## Finding the pressure that gives SiCO4 (C222_1) the wanted effective electron mass

At which pressure does the effective electron mass of SiCO4 (C222_1) reach 0.570 mₑ, within 0.002 mₑ? To answer this I ran calculations with PBE in VASP. As it stands, we can compute results at 0, 5, 10 and 15 GPa and at no other settings.

I began at 10 GPa, which gave 0.617 mₑ.

This value is too high. As one run does not show which way to go, I tried 0 GPa next, which gave 0.570 mₑ.

With this result the target is met within the tolerance, after two runs.